We want to find the biaxial strain in the (100) plane at which the minimum direct gap of CsPbBr2Cl (P4/mmm) reaches 1.784 eV, within 0.010 eV. To answer this, we run rSCAN calculations in GPAW. The crystal structures were not relaxed with the same method. That step had already been done with r2SCAN. Only the following settings can be computed: -1.6, -0.8, 0, +0.8 and +1.6 %.

The first run, at 0 %, gives 2.005 eV. Since the result is too high and one run does not show which way to move, a second run follows at -0.8 %. It yields 1.899 eV. A straight line through the last two runs reaches the target at about -1.67 %. The nearest setting available is -1.6 %, which gives 1.784 eV. This is within the tolerance, so the search ends here.